Finding the share of Ti replaced by Nb at which Ti4Si3Ge (Pmmm) reaches a given lattice parameter b

We want to find the share of Ti replaced by Nb that brings the lattice parameter b of Ti4Si3Ge (Pmmm) to 4.517 Å, with a tolerance of 0.008 Å, using PET-OMat-S calculations in UPET 0.3.1. In this exercise the calculations can be carried out only at the settings 0, 6.25, 12.5 and 25 %, so the answer must be chosen from among these values.

We begin at 0 % and obtain 4.357 Å. The first run sat at the very edge of the available settings, and its value came out too low. That leaves only one direction in which to move, so the next run uses 12.5 %. The result is 4.454 Å.

A linear estimate from the last two points puts the target at roughly 20.6 %, so the next run is at 25 %, the nearest setting we can use. It yields 4.522 Å. That is close enough to 4.517 Å to meet the tolerance, and the search is therefore finished.